# Adjustment of the band gap of LaScAl2O6 (P4/mmm) by variation of pressure

The aim is to find the pressure at which the band gap of LaScAl2O6 (P4/mmm) reaches 1.992 eV, within 0.005 eV. This is determined by calculations with rev-vdW-DF2 in CP2K 2026.2. Prior to these calculations, the structures had been relaxed using PBE. Calculations are available only at 0, 5, 10 and 15 GPa.

The first setting tested was 0 GPa, giving 1.887 eV.

A value that was too low was obtained with the first run, which used an extreme setting. Settings on one side only are left to be tried. 5 GPa was run next and yielded 1.927 eV.

From a straight line through the last two points, the target is expected at approximately 13.1 GPa, so the nearest available setting, 15 GPa, was used next, giving 1.993 eV.

The required value of 1.992 eV is reproduced within the tolerance. No further settings were tried.